The search covers 10 crystals with the rock-salt structure, of which one with an effective hole mass of 0.523 mₑ, to within 0.060 mₑ, is required. Each candidate is calculated individually with r2SCAN in VASP 6.6.1. The table below lists the band gap of each candidate, taken from earlier calculations.

| candidate | band gap (eV) |
|---|---|
| TlCl | 2.72 |
| MgS | 3.45 |
| LiBr | 6.03 |
| KI | 4.58 |
| CsF | 6.11 |
| KBr | 5.07 |
| SrTe | 2.15 |
| AgCl | 1.42 |
| NaF | 7.37 |
| MgO | 5.73 |

Earlier results for crystals with the rock-salt structure show that those with a larger band gap mostly have a larger effective hole mass, and this guides the choice of candidates.

For CsF, the first candidate, the calculation yields 1.966 mₑ. This result is too high, so a crystal with a smaller band gap is taken next: SrTe, with a band gap of 2.15 eV. It gives 0.383 mₑ. A straight line through the last two results places the target at a band gap of about 2.50 eV. Of the remaining candidates, TlCl comes closest, with 2.72 eV, and gives 0.477 mₑ. Accordingly, this is the crystal that was looked for, and no further candidates need be examined.